### Screening films with (110) faces for a target surface energy

This entry searches 11 films with (110) faces for a surface energy of 0.57 J/m² within 0.03 J/m², calculating one candidate at a time by r2SCAN+D4 in the unnamed plane-wave code.

Earlier calculations give the following values of mean nearest-neighbour distance for the candidates.

```
candidate     crystal structure    film  mean nearest-neighbour distance (Å)
In(110)                     fcc   9.8 Å                                 3.21
MgZnO2(110)              P4/mmm  17.0 Å                                 2.11
MgF2(110)                rutile   9.8 Å                                 1.94
Mg3ZnO4(110)             P4/mmm   8.5 Å                                 2.09
Cd2SeS(110)               I-42d   8.4 Å                                 2.52
ThSiO4(110)            I4_1/amd  10.1 Å                                 1.75
CdSiBi2(110)              I-42d  11.5 Å                                 2.72
AgGaS2(110)               I-42d   8.2 Å                                 2.29
ZnTe(110)           zinc blende  13.1 Å                                 2.60
BeTe(110)           zinc blende  17.8 Å                                 2.42
ZnCdO2(110)              P4/mmm   9.0 Å                                 2.16
```

I choose candidates with the help of earlier results for films with (110) faces: in these, the mean nearest-neighbour distance and the surface energy mostly move in opposite directions, so a larger mean nearest-neighbour distance points to a lower surface energy. In(110) comes first and gives 0.50 J/m². The result stays under the target, so the next candidate should have a smaller mean nearest-neighbour distance. For ZnTe(110), with 2.60 Å, I get 0.41 J/m². This goes against the rule: ZnTe(110) lies further from the target than before. So mean nearest-neighbour distance alone does not settle the matter, and I continue. To bring the value up I take BeTe(110), whose mean nearest-neighbour distance of 2.42 Å is smaller. It yields 0.55 J/m². So this is the crystal the search was meant to find.